### A crystal with a given mean nearest-neighbour distance among crystals that contain vanadium

Among 15 crystals that contain vanadium, one with a mean nearest-neighbour distance of 2.629 Å (tolerance 0.030 Å) is sought. Each candidate is calculated in turn with r2SCAN in VASP.

Known mean atomic mass of each candidate:

\begin{tabular}{lr}
\hline
candidate & mean atomic mass (u) \\
\hline
TaNbVN3 (P-6m2) & 61.1 \\
Ti2V2PdSi3 (Pmmm) & 48.5 \\
NbVO4 (Cmmm) & 34.6 \\
V4Fe4BiSb3 (P-43m) & 83.5 \\
VMo3N4 (P2/m) & 49.4 \\
Cs2BaV4O12 (P4/mmm) & 42.0 \\
Ta2NbVN4 (P3m1) & 70.2 \\
V2RuW (Heusler) & 96.7 \\
VCuI2F (P2/m) & 77.5 \\
VAlO4 (Cmcm) & 23.7 \\
BiVO4 (I4\_1/amd) & 54.0 \\
Ti3VO8 (Immm) & 26.9 \\
Ta3VB4 (Cm) & 79.6 \\
Ta4NbVN6 (P-6) & 79.3 \\
TiVN2 (R-3m) & 31.7 \\
\hline
\end{tabular}

For crystals that contain vanadium, earlier results link a higher mean atomic mass mostly to a larger mean nearest-neighbour distance. The next candidate is picked accordingly.

The first run, for Ti2V2PdSi3, gives 2.555 Å. Too low. Next is BiVO4, whose mean atomic mass is higher (54.0 u). Result: 1.829 Å. BiVO4 moves away from the target, so mean atomic mass is not the only factor. Continuing. Because the last value is too low, V2RuW is chosen next for its higher mean atomic mass of 96.7 u, yielding 2.624 Å. This is the crystal sought. The search took three runs.